**Screening crystals that contain lithium by their maximum zone-centre phonon frequency without LO shift**

Here 10 crystals that contain lithium are checked one at a time for a maximum zone-centre phonon frequency without LO shift of 449.64 cm⁻¹, to within 20.00 cm⁻¹, using optB88-vdW in SIESTA 5.4.2.

For reference, the table below gives the mean nearest-neighbour distance of the candidates, taken from earlier calculations.

| candidate | structure | mean nearest-neighbour distance (Å) |
|---|---|---|
| LiMgBi | P4/nmm | 2.93 |
| Li2GaPd | F-43m | 2.65 |
| Li2GaIr | F-43m | 2.61 |
| LiMgAuSn | F-43m | 2.91 |
| BaLiF3 | cubic perovskite | 2.17 |
| LiMgPtSn | F-43m | 2.82 |
| LiMgSb | P4/nmm | 2.85 |
| Li2MoGeO6 | R-3 | 1.94 |
| LiScO2 | P6_3/mmc | 1.87 |
| Li2GaPt | F-43m | 2.64 |

For crystals that contain lithium, the mean nearest-neighbour distance and the maximum zone-centre phonon frequency without LO shift have mostly moved in opposite directions in earlier results. So we pick candidates with that in mind.

1. Candidate one is LiMgAuSn, which gives 327.68 cm⁻¹.
2. The result is too low. We move to Li2GaPd, whose mean nearest-neighbour distance is smaller at 2.65 Å, and get 422.08 cm⁻¹.
3. Drawing a straight line through the last two results, the target should lie near a mean nearest-neighbour distance of 2.57 Å. The closest remaining candidate is Li2GaIr (2.61 Å), which gave 429.75 cm⁻¹.

This crystal meets the target, and we stop.